### Search over pressure for a target minimum direct gap of AlB3N4 (Imm2)

The question addressed is at which pressure the minimum direct gap of AlB3N4 (Imm2) reaches 3.32 eV, within 0.01 eV. This is answered by r2SCAN+D4 calculations in the unnamed code. For this question, results can be obtained at 0, 1.5, 3 and 4.5 GPa only.

A first run was made at 4.5 GPa, giving 3.16 eV. The first run was made at an end of the available range, and the value obtained was too low. Only settings on one side therefore remain, and 3 GPa is used next. A value of 3.21 eV is obtained. The linear estimate based on the last two runs is about −0.3 GPa. Since 0 GPa is the nearest available setting, it was chosen, giving 3.34 eV. The target lies between the results at 0 GPa and 3 GPa, so 1.5 GPa was tried next. It gave 3.27 eV. The target of 3.32 eV lies between the results for 0 GPa and 1.5 GPa, which are neighbouring settings, but neither result is within the tolerance. The closest result, 3.34 eV, is obtained with 0 GPa. A straight line between the two results reaches the target at about 0.4 GPa.